The pressure required for GaCuO2 (R-3m) to have a lattice parameter c of 17.0759 Å, within a tolerance of 0.0100 Å, is found through a series of PBEsol calculations in VASP. Runs can be carried out at 0, 5, 10, 15 and 20 GPa, and at no other setting.

The search begins at 0 GPa, where the result is 17.1431 Å.
The value obtained so far is too high. Since pressure usually shortens the lattice parameters, the next run uses 10 GPa, which gives 17.0218 Å.
A linear estimate from the last two results places the target near 5.5 GPa. The closest setting available, 5 GPa, yields 17.0778 Å.
This is within the tolerance, and the search ends after three runs.